The question is at which pressure the lattice parameter b of TiSi2O6 (C222) reaches 9.35 Å, within 0.03 Å. I answer it with PBE calculations in GPAW. The set of settings I can compute is fixed to 0, 3, 6 and 12 GPa, and no other setting can be checked.

The first run, at 0 GPa, gives 9.51 Å.

The last run left the value too high. Given that pressure usually shortens the lattice parameters, the next setting should be 6 GPa. With it I get 9.27 Å.

Drawing a straight line through the last two runs puts the target at roughly 4.0 GPa. I take 3 GPa, the nearest available, and get 9.40 Å.

Between 3 GPa and 6 GPa there is no further setting to try, and the target of 9.35 Å falls between their results. Neither is within the tolerance. Closest: 3 GPa, giving 9.40 Å. Linear estimate for the target: about 4.2 GPa.